The aim was to identify the biaxial strain in the (0001) plane at which AlGaCu2O4 (P-3m1) has a density of 5.82 g/cm³, within 0.01 g/cm³. To this end, TPSS calculations were carried out with VASP 6.6.1. No runs are possible at settings other than -3, -2, -1 and 0 %.

The search was started at 0 %, where 5.63 g/cm³ was found.
The value obtained so far was too low. Since stretching a crystal usually lowers its density, the search moved to -2 %, which gave 5.82 g/cm³.
This is within the tolerance, and the search was therefore ended.